Question: at which biaxial strain in the (001) plane does the volume per atom of Cu3AgAs4S4 (Pm) reach 20.031 Å³, within 0.030 Å³? Answered by calculations with PET-OMat-S in UPET. Runs can be set up at -3, -2, -1 and 0 %. Intermediate settings are not possible.

The first calculation, at 0 %, yields 20.706 Å³.

With the value too high, -2 % is taken next, since stretching a crystal usually gives it more volume. Obtained: 20.238 Å³.

From a linear estimate through the last two points, the target lies at about -2.9 %. The nearest setting available is -3 %, which gives 20.012 Å³.

That meets the target 20.031 Å³ within tolerance. Search stopped after three runs.